Setting the minimum direct gap of Sr2AlSbO6 (Fm-3m) by varying the pressure

We seek the pressure at which Sr2AlSbO6 (Fm-3m) has a minimum direct gap of 3.0 eV. A deviation of 0.1 eV is accepted. The minimum direct gap is calculated with PBE, using VASP. Runs are possible at 0, 5, 10, 15 and 20 GPa, and at no other setting.

At 15 GPa, the starting point, the value is 2.8 eV. So far the value is too low. To learn which way to go, we calculate at 20 GPa as well. This gives 3.0 eV. This lies within the tolerance of the target, so the search ends.